The question here is at which biaxial strain in the (100) plane the density of TiCo2Ni (P4/mmm) reaches 8.452 g/cm³, within 0.010 g/cm³. We answer it with calculations using PBEsol in SIESTA. Results can be looked up for the settings -1.6, -0.8, 0, +0.8 and +1.6 %, but not for any intermediate setting.

A first calculation at 0 % yields 8.350 g/cm³.

At this point the result is too low. It is known that stretching a crystal usually lowers its density. The search therefore continues with -0.8 %, and the value becomes 8.405 g/cm³.

Drawing a straight line through the last two results, we expect the target at about -1.48 %. The run at -1.6 %, the nearest setting we can use, gives 8.457 g/cm³.

With this result the target of 8.452 g/cm³ is met, and the search ends.